For SnPb2S3 (Immm), we look for the biaxial strain in the (001) plane that brings the volume per atom to 27.06 Å³, allowing a deviation of 0.08 Å³, and we do so by running PBE calculations in CP2K 2026.2. The only settings at which we can run the calculation are 0, +1.5, +3 and +4.5 %.

Starting at 0 %, we obtain 26.55 Å³. We know that stretching a crystal usually gives it more volume. With the current value too low, this points us toward +1.5 %, and the run there gives 27.07 Å³.

Since this is within the tolerance of the target, the search ends at this point. If we interpolate between the runs, the value of exactly 27.06 Å³ corresponds to about +1.47 %.